We seek the strain along [11-20] under uniaxial stress for which the calculated transverse strain of MoC (WC type) equals -0.17 % within 0.03 %. All runs use PBEsol in the unnamed code. Calculations are available only at the following settings: -1.5, -0.75, +0.75 and +1.5 %.

The first run, at -0.75 %, gives 0.16 %.

So far the value is too high. It is known that a crystal that is stretched in one direction usually shrinks across it. The search therefore moves to +0.75 %, with the result -0.17 %.

Since this value is within the tolerance, no further run is needed. In total, the search took two runs.